# Finding the pressure at which Al (fcc) reaches the wanted mean nearest-neighbour distance

This report tracks a search for the pressure that brings the mean nearest-neighbour distance of Al (fcc) to 2.732 Å within 0.005 Å, using PBEsol in ABINIT 10.8.3. Runs are possible only at 0, 3, 6, 9 and 12 GPa.

The first run, at 0 GPa, gives 2.837 Å.

The value so far is too high. Since pressure usually brings the atoms closer together, the next run used 3 GPa, which gave 2.806 Å.

A straight line through the last two runs reaches the target at about 10.2 GPa. The nearest available setting, 9 GPa, gives 2.755 Å.

A linear estimate from the last two runs puts the target near 11.7 GPa. We run at 12 GPa, the closest available setting, and get 2.734 Å.

That lies within tolerance of the target of 2.732 Å. The search ends after four runs.